## Finding the strain along [1-100] under uniaxial stress that gives ZnSiN2 (R-3m) the wanted volume per atom

To find at which strain along [1-100] under uniaxial stress the volume per atom of ZnSiN2 (R-3m) comes to 8.647 Å³, within 0.020 Å³, we ran calculations with PBEsol in VASP. Only the settings -3, -1.5, 0, +1.5 and +3 % can be used for the calculations.

A first run at −1.5 % gives 8.483 Å³.

The value so far is too low. Since stretching a crystal usually gives it more volume, the next run moves to 0 %, which gives 8.557 Å³.

Drawing a straight line through the last two results gives about +1.8 % for the target. The closest setting that can be run is +1.5 %. It gives 8.634 Å³.

This is within the tolerance, so the search ends here after three runs.